Question: at which strain along [11-20] under uniaxial stress does the density of Ta5P6 (P6_3/mcm) reach 9.63 g/cm³, within 0.01 g/cm³? I answer it with PBE calculations in GPAW 26.7.0. My calculations are restricted to 0, +1, +2 and +3 %, so the answer has to come from those runs.

First run at 0 %: 9.72 g/cm³. The last result is too high, and stretching a crystal usually lowers its density. I therefore chose +2 % as the next setting. Result: 9.63 g/cm³. Close enough to 9.63 g/cm³. I stop the search after two runs.